At what shear strain between [1-100] and [0001] does ZrCo6Si6 (P6/mmm) reach a mean nearest-neighbour distance of 2.3443 Å, to within 0.0010 Å? Calculations with PBEsol in VASP can settle this. The settings available are 0, +1.12, +2.25 and +3.38 %. No other values can be run.

A first calculation at 0 % comes out at 2.3514 Å. Too high on the first try, and that try was already at one end of the range. So the remaining candidates all lie on one side, and the next run uses +2.25 %, giving 2.3362 Å. Drawing a straight line through the last two points puts the target near +1.1 %. The closest setting I can use is +1.12 %, and it gives 2.3439 Å. That is within the tolerance, so the search stops here.